Screening films that contain bismuth for a crystal with a given ionisation energy

Which of 12 films that contain bismuth has an ionisation energy of 4.69 eV, within 0.20 eV? We answer this by calculating candidates one by one with HSE06 in VASP. Before these calculations, all structures were relaxed with PBE. We begin from the band gap of each candidate, known from earlier calculations and shown in the table below.

```
candidate            crystal structure                    film  band gap (eV)
In4BiSbP2(11-20)                     –  9 Å, Bi at the surface           1.36
BiVO4(110)                    I4_1/amd                   7.8 Å           3.46
BiF3(001)                         Pnma                   7.6 Å           5.73
SrBiBrO2(100)                     Cmcm                   5.9 Å           3.57
Zn2Si2BiAsP2(11-20)                  –  8 Å, Bi at the surface           0.20
In6BiSb3As2(11-20)                   –  7 Å, As at the surface           0.80
Mg3Bi2(11-20)                    P-3m1                   4.7 Å           1.47
In2BiSb(11-20)                     R3m                   9.5 Å           0.82
NaBiS2(11-20)                     R-3m                   8.1 Å           2.59
Ga2BiSb(110)                     I-42d                   4.5 Å           1.34
Cs5Sr2BiSb2(100)                  I4mm                  12.0 Å           0.47
NaBiTeSe(11-20)                    R3m                   8.7 Å           2.00
```

The choice is guided by a trend seen in earlier results for films that contain bismuth: a larger band gap mostly comes with a higher ionisation energy.

A first calculation for Cs5Sr2BiSb2(100) yields an ionisation energy of 2.29 eV. The result is too low. Following the rule of thumb, we pick NaBiS2(11-20), which has a larger band gap of 2.59 eV, and obtain 5.34 eV. Following a straight line through the previous two results leads to a band gap of about 2.14 eV, so the next candidate is NaBiTeSe(11-20), at 2.00 eV. It gives 5.37 eV. The result for NaBiTeSe(11-20) moved away from the target, against the rule of thumb, so the band gap is evidently not all that matters. Since the result is too high, we move to In4BiSbP2(11-20), whose band gap of 1.36 eV is smaller. Its result is 4.94 eV. Joining the two most recent results by a straight line, the target should lie at a band gap of roughly 0.99 eV. We therefore try In2BiSb(11-20) (0.82 eV) and obtain 4.63 eV. This is the crystal that was sought, so the search ends here.